The question here is which of 13 crystals of two elements has an estimated Vickers hardness of 3.3 GPa, to within 0.8 GPa. I calculated the estimated Vickers hardness of the candidates one after another with PET-MAD-S 1.6, using UPET 0.3.1.

From earlier calculations, I compiled the mean nearest-neighbour distance of all candidates, as listed below.

```
candidate	mean nearest-neighbour distance (Å)
SiC (wurtzite)	1.885
AlSb (zinc blende)	2.678
GeSn (P-3m1)	2.641
SiSn (wurtzite)	2.609
GaAs (R-3m)	2.453
Si7Ge (I-42m)	2.362
BAs (zinc blende)	2.072
Ge3N4 (I-43d)	1.844
AlAs (zinc blende)	2.460
Ge9Sn (Imm2)	2.479
Si3Ge (P-4m2)	2.370
SiGe5 (P2_1)	2.453
BP (wurtzite)	1.963
```

For crystals of two elements, previous results indicate that the estimated Vickers hardness is mostly lower when the mean nearest-neighbour distance is larger. This guided my selection.

1. I began with SiGe5 and found an estimated Vickers hardness of 6.8 GPa.
2. The result lies above the target, which calls for a larger mean nearest-neighbour distance. I took SiSn, at 2.609 Å, and its calculation gave 4.5 GPa.
3. With the result too high, I selected GeSn, which has a larger mean nearest-neighbour distance of 2.641 Å. It yielded 3.3 GPa.

This matches the target of 3.3 GPa within the tolerance, so the search ended here after three runs.